### Adjustment of thickness of a film with (11-20) faces to obtain a given ionisation energy in GaInSb2 (R3m)

For GaInSb2 (R3m), the thickness of a film with (11-20) faces is sought at which the ionisation energy equals 4.894 eV, with a tolerance of 0.010 eV. The values are obtained from calculations with LDA in GPAW 26.7.0. Prior to these calculations, the structures were relaxed with PBE. Results can be obtained at 4.5, 6.8, 9.1 and 11.4 Å, and at no other settings.

The search begins at 9.1 Å, where the result is 4.655 eV.

As the value is too low and the direction of change is not yet known, a second run at 4.5 Å is performed, with a result of 4.897 eV.

With this result the target of 4.894 eV is met within the tolerance, and the search is complete.